# The effective electron mass of crystals that contain bismuth: locating a target value

The task is to find, among 14 crystals that contain bismuth, a crystal whose effective electron mass is 0.407 mₑ. A deviation of 0.010 mₑ is allowed. The calculations use GLLB-SC in GPAW, one crystal after another. Before these calculations, the structures had been relaxed with r2SCAN.

Each candidate's band gap is known from earlier calculations and is shown in the table.

| candidate | band gap (eV) |
|---|---|
| BiSI (Pnma) | 3.30 |
| KTi2BiO6 (Fm-3m) | 3.85 |
| Bi2Cl5F (I4/mmm) | 2.68 |
| NaBiF6 (R-3) | 6.26 |
| Bi4SeS3I4 (Pm) | 3.07 |
| Ba2BiSbO6 (Fm-3m) | 3.19 |
| TlBiSe2 (R-3m) | 0.80 |
| Tl3BiSe3 (R3m) | 1.98 |
| Bi2SeSI2 (Pmc2_1) | 2.87 |
| BiSeI (Pnma) | 2.83 |
| K3Bi (Fm-3m) | 1.86 |
| NaSn2BiO6 (P4mm) | 3.54 |
| Ge2Bi2Se5 (Cm) | 0.88 |
| Cs2AgBiCl6 (Fm-3m) | 3.28 |

To choose, we look at earlier results for crystals that contain bismuth. There, a larger effective electron mass mostly goes with a larger band gap. Start with Cs2AgBiCl6. Its effective electron mass is 0.377 mₑ. The value is below the target. The next candidate should have a larger band gap. We take BiSI, whose band gap is 3.30 eV. The result is 0.411 mₑ. This crystal is the one we were looking for.